Sought here is the share of W replaced by Mo that gives WO3 (P2_1/c) a band gap of 1.72 eV within 0.01 eV. The values come from PBEsol in SIESTA 5.4.2. Sampling is restricted to 0, 50, 75 and 100 %, with nothing in between.

With 75 % as the starting point, the value is 1.59 eV. One point cannot show which way raises the value, so a second run is made at 50 %: 1.57 eV. That step went the wrong way, so 100 %, on the other side, is next. It gives 1.72 eV. This falls within the tolerance, so the search for 1.72 eV ends with three runs.